Exercise: finding a wanted longitudinal speed of sound among crystals of space group I4/mmm that contain iron

Problem: which of 9 crystals of space group I4/mmm that contain iron has a longitudinal speed of sound of 7.986 km/s, within 0.100 km/s? We calculate the longitudinal speed of sound one candidate at a time, with PBEsol in VASP.

The mean atomic mass of each candidate is already known. It is listed below.

```
candidate  mean atomic mass (u)
CaFe2As2                   60.3
BaFe2As2                   79.8
Al2Fe                      36.6
FeN                        34.9
BaFe2P2                    62.2
SrFe2P2                    52.3
SrFe2As2                   69.8
ZrFe2Si2                   51.8
FeCo4                      58.3
```

We can use a trend found in earlier results for crystals of space group I4/mmm that contain iron. In these crystals, the longitudinal speed of sound is mostly lower where the mean atomic mass is higher. That guides our choice.

1. A first calculation for BaFe2As2 yields a longitudinal speed of sound of 4.598 km/s.
2. This is too low. So we choose a crystal with a lower mean atomic mass: Al2Fe, with 36.6 u. It gives 7.992 km/s.

The tolerance is met. We have found the crystal after two runs.